We sought the biaxial strain in its plane at which the mean nearest-neighbour distance of ReW2MoO8 (single layer) reaches 2.0189 Å within 0.0007 Å, using PBEsol calculations in GPAW. Calculations are available only at the following settings: -0.75, 0, +0.75 and +1.5 %.

The first run, at 0 %, gives 2.0224 Å. Because stretching a crystal usually moves its atoms apart, a value that is too high indicates on which side the target lies. The next run was therefore made at −0.75 % and yielded 2.0184 Å. The tolerance is thus satisfied, and the search terminates after two runs. Interpolation between the calculated points places the exact value of 2.0189 Å near −0.656 %.